# Biaxial strain in the (10-10) plane as a control on the volume per atom of CuScO2 (P6_3/mmc)

Using PBEsol in the unnamed plane-wave code, we searched for the biaxial strain in the (10-10) plane giving a volume per atom of 12.35 Å³ for CuScO2 (P6_3/mmc), to within 0.04 Å³. The search was limited to the settings for which runs were possible, namely -2.4, -1.2, 0, +1.2 and +2.4 %.

The search began at 0 %, with a result of 12.53 Å³.
So far the value had been too high. As stretching a crystal usually gives it more volume, the search continued at -1.2 %, where the result was 12.36 Å³.
That result lay close enough to the target of 12.35 Å³, so no further runs were made.